The question is at which thickness of a film with (11-20) faces the band gap of MgO (wurtzite) reaches 3.68 eV, within 0.01 eV. I answered it with r2SCAN calculations in VASP 6.6.1. You can't pick an arbitrary value here. Runs are possible only at 6.6, 9.9, 13.2 and 16.5 Å.

I started at 13.2 Å, which gives 3.81 eV. Too high, but a single run doesn't show the trend. A second run at 16.5 Å gives 3.83 eV. That step went the wrong way, so the next run is on the other side, at 6.6 Å. It gives 3.68 eV. That is within the tolerance, so the search stops here.